## Progress report: biaxial strain in the (001) plane and the Fermi velocity of TiRh (P4/mmm)

The question for TiRh (P4/mmm) is at which biaxial strain in the (001) plane its Fermi velocity reaches 3.60 ×10⁵ m/s, within 0.01 ×10⁵ m/s. I am answering it with PBEsol calculations in SIESTA. I have set up calculations at -2, -1, 0, +1 and +2 % only. Settings between these values are not possible.

At -1 % I get 3.69 ×10⁵ m/s.

The result lies above the target. To find out which way to go, I added a run at +1 %, with a result of 3.52 ×10⁵ m/s.

Fitting a line to the last two runs puts the target at about +0.1 %, so I went to 0 % as the nearest setting. It gives 3.60 ×10⁵ m/s.

Since this is within the tolerance, no further runs were needed.